Using PBEsol in VASP, I search for the biaxial strain in the (10-10) plane that gives ScFe2 (P6_3/mmc) a density of 6.688 g/cm³, with a tolerance of 0.010 g/cm³. In this workflow I am limited to the settings -3, -2, -1 and 0 %.

At -1 %, the first calculation yields 6.605 g/cm³. The value so far is too low. Since stretching a crystal usually lowers its density, I moved to -3 %, which gave 6.775 g/cm³. Drawing a straight line through the last two points, I expect the target at about -2.0 %. The run at -2 %, the nearest setting, gives 6.689 g/cm³. The value is within the tolerance, which completes the search in three runs.